The question is which of 16 crystals that contain mercury has a maximum zone-centre phonon frequency without LO shift of 152.00 cm⁻¹, within 10.00 cm⁻¹. To answer it, the maximum zone-centre phonon frequency without LO shift is calculated with PET-OMat-S in UPET, one candidate after the other.

For every candidate, the mean atomic mass is known in advance and given below.

| candidate | structure | mean atomic mass (u) |
|---|---|---|
| ZnCdHgSe3 | P3m1 | 102.55 |
| Be4HgTe5 | I-4 | 87.46 |
| Zn5HgTe4Se2 | P3m1 | 99.65 |
| ScHg2Se3F | P-6m2 | 100.29 |
| ZnCdHg4S6 | Cm | 97.71 |
| HgPb3Se4 | R-3m | 142.26 |
| HgPb2Te2Se | I4mm | 158.19 |
| Zn5Hg3Se8 | P3m1 | 97.53 |
| AlAuHg2S4 | I-42m | 94.17 |
| Hg2PCl | R3m | 116.90 |
| ZnHg2Te3 | C2 | 141.56 |
| MgCu3HgS5 | R3m | 57.58 |
| HgZnTe2 | P6_3mc | 130.29 |
| Cs2HgPbBr6 | P4/mmm | 115.30 |
| HgPdSi2 | Cmcm | 90.80 |
| Cd2Hg2Te3Se | Pmmm | 135.97 |

Within crystals that contain mercury, those with a higher mean atomic mass have mostly shown a lower maximum zone-centre phonon frequency without LO shift in earlier results, and this guides the search.

We start with Be4HgTe5, which gives 460.86 cm⁻¹.

To bring the value down, the search moves to a higher mean atomic mass. With 142.26 u, HgPb3Se4 is chosen, and it gives 146.40 cm⁻¹.

This is the crystal that was sought, and no further candidates need to be checked.